# Matching a wanted band gap within crystals that contain gallium

The aim here is to find, among 10 crystals that contain gallium, one with a band gap of 1.70 eV to within 0.07 eV. Each candidate gets its own PBE+D3(BJ) calculation in CP2K 2026.2, one after the other. For the geometry, we relied on structures relaxed earlier with PBEsol.

Below is the mean atomic mass for every candidate, known before the search starts.

| candidate | structure | mean atomic mass (u) |
|---|---|---|
| AlGaIn2P4 | P3m1 | 56.28 |
| Al6GaInAs8 | P1 | 59.11 |
| GaInO3 | R-3 | 46.51 |
| GaAu6Sb | Pmm2 | 171.66 |
| GaN | zinc blende | 41.87 |
| Ga2InSb3 | R3 | 103.26 |
| GaIn2N3 | P3m1 | 56.90 |
| Ga3InP4 | P3m1 | 55.99 |
| Ga3InAs4 | P3m1 | 77.96 |
| AlGaIn2As4 | P3m1 | 78.25 |

In earlier results for crystals that contain gallium, those with a higher mean atomic mass have tended to show a smaller band gap, and we use that to choose the next candidate.

1. Our first calculation, for AlGaIn2As4, gives 0.00 eV.
2. The result is below the target, so the next pick has a lower mean atomic mass. That is GaN, with 41.87 u, and it gives 1.74 eV.

That does it. GaN gives 1.74 eV, which meets the target of 1.70 eV, after two runs in total.